**Finding the strain along [1-100] under uniaxial stress that gives SiC (P3m1) a chosen mean nearest-neighbour distance**

For SiC (P3m1), what strain along [1-100] under uniaxial stress gives a mean nearest-neighbour distance of 1.8780 Å within 0.0010 Å? Calculations with PBEsol, done in VASP 6.6.1, will tell us. The available settings are -1.6, -0.8, 0, +0.8 and +1.6 %. Any answer therefore has to be one of these values.

Our first calculation is at 0 %. The result is 1.8864 Å. The result so far is too high. Since stretching a crystal usually moves its atoms apart, the next setting should lie on the side that corrects this, so we ran -0.8 %, which gave 1.8785 Å. The value is within the tolerance, which completes the search after two runs.